A target density of states near the Fermi level sought across crystals of space group Imm2 that contain selenium

Out of 10 crystals of space group Imm2 that contain selenium, the search looks for one with a density of states near the Fermi level of 0.251 states/eV per atom ± 0.010 states/eV per atom. Each candidate is calculated in turn with PBEsol in VASP 6.6.1. The table below lists, for each candidate, the volume per atom obtained in earlier calculations.

```
candidate,volume per atom (Å³)
Mn3Te2Se,28.2
ZnSn2SeS2,26.2
InSbTe2Se,28.4
Zn2SnTeSe2,22.3
Zn2CdTeSe2,21.2
Cd2SnTeSe2,25.1
Au2SnSe3,26.6
BiSb3Te4Se2,29.2
In2Sb2Te4SeS,27.8
Ti2SeS,15.4
```

Earlier results for crystals of space group Imm2 that contain selenium show that those with a larger volume per atom mostly have a higher density of states near the Fermi level. This guides the choice of the next candidate. The first calculation, for Mn3Te2Se, yields 0.527 states/eV per atom. To bring the result down, a crystal with a smaller volume per atom is chosen, namely Zn2CdTeSe2 at 21.2 Å³, and it yields 0.257 states/eV per atom. With this result the target of 0.251 states/eV per atom is met within the tolerance, and this crystal is therefore the answer.